Using PBE in GPAW 26.7.0, we look for the biaxial strain in the (0001) plane at which the mean nearest-neighbour distance of MgZnSe2 (P3m1) equals 2.5231 Å to within 0.0010 Å. Keep in mind that calculations are available only at -1.6, -0.8, 0, +0.8 and +1.6 %, so the answer has to be one of these settings.

The calculation at 0 % comes out at 2.5101 Å. So far the result is too low. Recall that stretching a crystal usually moves its atoms apart. Following that, we try +1.6 % next and obtain 2.5231 Å. That is close enough to the target of 2.5231 Å, and the search ends after two runs.